We looked for an ionisation energy of 5.395 eV, within 0.060 eV, among 9 films with (11-20) faces. One candidate at a time was calculated with PBEsol in SIESTA 5.4.2. The calculations used structures that had previously been relaxed with PBE.

Previous calculations give the band gap of all candidates. They are summarised in the table that follows.

| candidate | crystal structure | film | band gap (eV) |
|---|---|---|---|
| ScAl2P3(11-20) | P-6m2 | 3.6 Å | 0.5 |
| MgZnO2(11-20) | R-3m | 6.1 Å | 0.9 |
| CsKPtBr3Cl3(11-20) | R3m | 3.7 Å | 1.8 |
| CdHgAsI(11-20) | R3m | 4.6 Å | 2.2 |
| SiGe3(11-20) | R3m | 10.0 Å, H-capped | 0.9 |
| ZnSnN2(11-20) | R3m | 6.8 Å | 0.3 |
| CdS(11-20) | wurtzite | 8.4 Å | 2.0 |
| AgInTe2(11-20) | R3m | 4.7 Å | 1.5 |
| ZnSiN2(11-20) | P3m1 | 7.7 Å | 1.1 |

The search is guided by a trend seen in earlier results for films with (11-20) faces. In these, a larger band gap is mostly accompanied by a higher ionisation energy.

ZnSiN2(11-20) was calculated first and gave an ionisation energy of 5.234 eV. The value was too low. The next candidate, AgInTe2(11-20), has a larger band gap of 1.5 eV, and it gave 5.427 eV. The target was reached with AgInTe2(11-20), at 5.427 eV.